Aim of this series: pick out, from 10 crystals that contain indium, a crystal with a minimum direct gap of 1.185 eV within 0.050 eV, calculating one candidate at a time with r2SCAN in VASP. Structures used here came from an earlier relaxation with PBEsol.

Before the runs, the mean atomic mass of all candidates was available, as follows.

| candidate | structure | mean atomic mass (u) |
|---|---|---|
| AlGaIn2As2P2 | Pmm2 | 67.3 |
| LiInSn2O6 | Pmm2 | 45.5 |
| VInO4 | I4_1/a | 38.3 |
| Sc2AlIn2N5 | R3m | 41.7 |
| In4N3Cl3 | Cm | 60.8 |
| Al5InSb6 | P3m1 | 81.7 |
| GaIn3Cu4O8 | P2/m | 49.8 |
| AlInBN3 | P3m1 | 32.4 |
| ScInN2 | P2/m | 46.9 |
| YAlIn2N4 | I4/mmm | 50.2 |

For crystals that contain indium, earlier results showed mean atomic mass and minimum direct gap moving in opposite directions: where the mean atomic mass was higher, the minimum direct gap was mostly smaller. The candidates were chosen accordingly. First candidate: VInO4. Its minimum direct gap came out as 2.081 eV. Too high, so a crystal with a higher mean atomic mass was taken next: AlGaIn2As2P2 (mean atomic mass 67.3 u). It gave 1.191 eV. The value fell within the tolerance, so the search ended with this crystal.